At which pressure does the band gap of Al2O3 (R-3c) reach 5.928 eV, within 0.020 eV? Calculations with BLYP in Quantum ESPRESSO 7.5 answer this question. Only the following settings are available for the runs: 0, 2, 4 and 6 GPa.

A first run at 6 GPa results in 6.087 eV.

A value that is too high, from a first run at an extreme setting, leaves settings on one side only. Next in line was 4 GPa, which gave 5.986 eV.

The last two runs, joined by a straight line, point to about 2.9 GPa. Taking the nearest setting, 2 GPa, gives 5.882 eV.

Although 5.928 eV lies between the results for 2 GPa and 4 GPa, two neighbouring settings, neither is within the tolerance, and the search stops without a match. The nearer is 2 GPa, giving 5.882 eV. Linear interpolation between them reaches the target at about 2.9 GPa.